The change in volume per atom of point defects in crystals that contain arsenic: locating a target value

We have 11 point defects in crystals that contain arsenic. We look for one with a change in volume per atom of -1.78 %, within 0.05 %. Each candidate is calculated separately with r2SCAN, using the unnamed plane-wave code.

Start with what is known. Earlier calculations give the following distances to the site's neighbours for the candidates.

| candidate | crystal structure | defect | mean distance to neighbours (Å) |
|---|---|---|---|
| Cu3AsS4 | I-42m | Ge-doped, cell of 32 atoms | 2.25 |
| Al3AsN2 | I-4m2 | 11.1% Se, −0.75% biaxial strain in the (001) plane | 2.40 |
| Ga2In5As7 | R3m | Ge-doped, cell of 42 atoms | 2.57 |
| Cd3As2 | P4_2/nmc | S-doped, cell of 40 atoms | 2.85 |
| GaIn2AsP2 | Cm | Cd-doped, cell of 36 atoms | 2.57 |
| Ga2In2AsN3 | R3m | Mg-doped, cell of 32 atoms | 2.11 |
| GaAlAs2 | P3m1 | Cd-doped, cell of 48 atoms | 2.59 |
| Ga2AsP | Cm | Al-doped, +2% biaxial strain in the (010) plane, cell of 32 atoms | 2.43 |
| Ga6Sb3As2P | Cm | Te-doped, cell of 24 atoms | 2.73 |
| GaAs | zinc blende | Ta-doped, cell of 32 atoms | 2.52 |
| AlAs | zinc blende | Fe-doped, cell of 54 atoms | 2.44 |

Earlier results for point defects in crystals that contain arsenic show that those with a larger distance to the site's neighbours mostly have a larger change in volume per atom. We use this to choose the next candidate. The search begins with Fe-doped AlAs, which gives -0.06 %. We are too high. A crystal with a smaller distance to the site's neighbours should help. Mg-doped Ga2In2AsN3 has 2.11 Å and gives -1.79 %. This matches the target of -1.78 %, so this crystal is the answer.